Among 13 crystals that contain barium, one with a volume per atom of 17.9 Å³ (tolerance 0.6 Å³) is wanted. Candidates are calculated singly with PBEsol in the unnamed plane-wave code. The candidates and their known mean atomic masses are listed here.

| candidate | structure | mean atomic mass (u) |
|---|---|---|
| Ba2TaGaO6 | P4/mmm | 62.13 |
| BaAg2GeSe4 | I222 | 92.70 |
| Ba3Lu2O6 | I4/mmm | 77.99 |
| Ba10Al10InPb | Pmm2 | 89.32 |
| Ba3Ti2SnO9 | Cmmm | 51.36 |
| BaSrHf2O6 | Imm2 | 67.79 |
| Ba2CaTi3O9 | P-3m1 | 40.16 |
| BaScO3 | cubic perovskite | 46.06 |
| BaZrSe3 | cubic perovskite | 93.09 |
| Ba2TiRuO6 | P4/mmm | 51.96 |
| Ba2Al3FeO8 | P3 | 38.53 |
| BaZrN2 | P4/nmm | 64.14 |
| Ba2CrHgS4 | P4/mmm | 81.94 |

Earlier results for crystals that contain barium show that those with a higher mean atomic mass mostly have a larger volume per atom. This guides the choice of the next candidate.

We start with BaScO3. Its volume per atom comes out as 14.2 Å³.

The value falls short. Ba2TiRuO6, with a higher mean atomic mass of 51.96 u, is tried next and gives 12.5 Å³.

The result for Ba2TiRuO6 moved away from the target, against the rule of thumb, so the mean atomic mass is not all that counts. Since the value is too low, we choose BaSrHf2O6, whose mean atomic mass is higher at 67.79 u. The result is 13.9 Å³.

Too low. The next candidate, Ba3Lu2O6, has a higher mean atomic mass of 77.99 u and gives 17.6 Å³.

This is the crystal the search was looking for.